## Selecting one of the films with (001) faces by its surface energy

Which of 10 films with (001) faces has a surface energy of 1.57 J/m², within 0.04 J/m²? To answer this, we calculate the surface energy of one candidate after another with MACE-MPA-0+D3(BJ) in MACE. The mean nearest-neighbour distance of each candidate is known from earlier calculations and is listed in the following table.

| candidate | crystal structure | film | mean nearest-neighbour distance (Å) |
|---|---|---|---|
| CdSb(001) | Pbca | 17.1 Å | 2.81 |
| ScInN2(001) | I4_1/amd | 9.1 Å | 2.21 |
| SiO2(001) | rutile | 4.0 Å | 1.67 |
| HfTiO4(001) | P2_1/c | 7.8 Å | 1.93 |
| ScAlO3(001) | C2/m | 6.4 Å | 1.93 |
| GeO2(001) | rutile | 5.8 Å | 1.81 |
| LiNbO3(001) | C2/c | 4.9 Å | 1.90 |
| LiBeAs(001) | P4/nmm | 18.2 Å | 2.41 |
| Cd2P3I(001) | C2/c | 11.1 Å | 2.48 |
| Na2Be2O3(001) | P2_1/c | 9.8 Å | 1.78 |

Among films with (001) faces, a larger mean nearest-neighbour distance has mostly gone together with a lower surface energy in earlier results. We use this tendency to choose among the candidates.

1. The first candidate is CdSb(001). Its surface energy comes out as 0.52 J/m².
2. Too low a value calls for a smaller mean nearest-neighbour distance. The next candidate is ScInN2(001), at 2.21 Å, and it yields 1.50 J/m².
3. The result falls short of the target. We therefore turn to HfTiO4(001), whose mean nearest-neighbour distance is smaller at 1.93 Å, and obtain 1.46 J/m².
4. For HfTiO4(001), the value moved away from the target rather than toward it. The mean nearest-neighbour distance is therefore not the only factor, and the search goes on. As the result is too low, we proceed to LiNbO3(001), whose mean nearest-neighbour distance of 1.90 Å is smaller. The calculation gives 1.57 J/m².

This meets the requirement, and the search is complete after four runs.